Using Quantum ESPRESSO with PBE, the electron affinity is calculated for one candidate at a time, to find which of 8 films with (11-20) faces has a value of 3.895 eV, within 0.090 eV. A separate method, PBEsol, was used to relax the crystal structures before these calculations were made.

The table below lists the band gap of each candidate, taken from earlier calculations.

| candidate | crystal structure | film | band gap (eV) |
|---|---|---|---|
| Cs2HF(11-20) | R-3m | 8.6 Å | 2.295 |
| GaInAs2(11-20) | R3m | 8.3 Å | 1.034 |
| Pb2TeS(11-20) | R-3m | 4.4 Å | 1.516 |
| MgZnTe2(11-20) | P3m1 | 8.8 Å | 2.299 |
| Sn2TeSe(11-20) | R-3m | 8.7 Å | 0.561 |
| Si5Sn(11-20) | P3m1 | 7.9 Å, H-capped | 1.183 |
| Y2O3(11-20) | P-3m1 | 5.5 Å | 2.121 |
| Mg2SeS(11-20) | R-3m | 7.5 Å | 1.557 |

For films with (11-20) faces, previous calculations suggest that a larger band gap usually goes together with a smaller value of the electron affinity. The search made use of this trend. The first candidate is Cs2HF(11-20), and its electron affinity comes out as 0.767 eV. The result lies below the target, so GaInAs2(11-20) is tried next, as its band gap is smaller (1.034 eV). It gives 3.888 eV. The result is within the tolerance, which means this crystal is the answer, found after two runs.